Using VASP with r2SCAN, I looked for the thickness of a film with (10-10) faces at which the work function of Zn5Au (P-62m) came to 3.89 eV, allowing a deviation of 0.01 eV. Only the settings 4.1, 8.2, 12.4 and 16.5 Å were available for runs, so I could not check anything in between.

Starting at 4.1 Å, I got 4.11 eV. The result from the first run, made at an end setting, was too high. Because no setting existed past that end, the search could only continue in one direction, and 8.2 Å gave 4.01 eV. The step was in the right direction but too small. Going further to 16.5 Å gave 3.83 eV. Between 8.2 Å and 16.5 Å the result crossed the target, so I picked 12.4 Å in that range. The result was 3.89 eV. That matched the target of 3.89 eV within the tolerance, so I stopped.